We want the biaxial strain in the (001) plane at which the minimum direct gap of SiGe (zinc blende) reaches 1.69 eV, within 0.01 eV. PBEsol calculations in ABINIT 10.8.3 answer this. Our data set gives results at -2.25, -1.5, -0.75 and 0 % only.

We begin with 0 %. This gives 1.52 eV. With the first run placed at the extreme end of the range and its result too low, the search could only move in one direction. -1.5 % was therefore tried next, giving 1.64 eV.

A straight line through the last two runs reaches the target at about -2.13 %. The nearest available setting is -2.25 %. It gives 1.69 eV. That is close enough to 1.69 eV, and we stop here after three runs.